We want the share of O replaced by S at which BeO (P4_2/mnm) has an extinction coefficient at 193 nm of 1.74, give or take 0.10. The runs below use PBEsol in VASP 6.6.1. The settings available are 0, 25, 87.5 and 100 %. No other values can be run.

I started at 100 %, which gives 1.98. Too high on the first try, and that try was already at one end of the range. So the remaining candidates all lie on one side, and the next run uses 87.5 %, giving 1.70. That meets the target within the tolerance, and the search ends here.